## Search over strain along [100] under uniaxial stress for the target transverse strain of Ga2In2AsP3 (Pmm2)

For Ga2In2AsP3 (Pmm2), the strain along [100] under uniaxial stress is varied until the transverse strain equals 0.43 % within 0.05 %. Each run is a PET-OMAD-S calculation in UPET. The accessible settings are limited to -2, -1, +1 and +2 %.

At -2 %, the first result is 0.53 %. Value so far: too high. Known behaviour: a crystal that is stretched in one direction usually shrinks across it. Next setting: -1 %, result 0.27 %. The results for the adjacent settings -2 % and -1 % enclose 0.43 %, yet each lies outside the tolerance. The closest result belongs to -2 % and amounts to 0.53 %. Joining the two results by a straight line gives an estimate of about -1.6 % for the target.